### Finding the share of As replaced by Sb for a target lattice parameter a in Al7As4P3 (C2)

The question is at which share of As replaced by Sb the lattice parameter a of Al7As4P3 (C2) reaches 12.59 Å, within 0.03 Å. Calculations with PET-OMat-S in UPET answer it. The only settings that can be computed are 0, 25, 50, 75 and 100 %.

The first run is at 100 %. It gives 13.15 Å. With the starting setting at the edge of what is available and its result above the target, the search can only proceed in one direction. It moves to 50 %, where the calculation returns 12.87 Å. The last two runs define a straight line. That line meets the target at about 0 %. The next run is at the nearest available setting, 0 %, and gives 12.59 Å. That meets the target of 12.59 Å. No further runs are needed.